NaMnP (P4/nmm): finding the thickness of a film with (100) faces that gives a chosen net spin moment per atom

For NaMnP (P4/nmm) I wanted the thickness of a film with (100) faces at which the net spin moment per atom reaches 0.926 μB, within 0.020 μB. I searched for it with LDA calculations in SIESTA 5.4.2. All structures come from an earlier relaxation with PBE, and I used them as they were. The settings are limited to 3.8, 5.6, 7.5 and 9.4 Å, so any run has to use one of them.

At 5.6 Å, the first run gave 0.754 μB. The value is too low, and one run alone does not show the direction. A second run at 3.8 Å gave 0.918 μB. Since this lies within the tolerance, no further runs were needed. The search took two runs in total.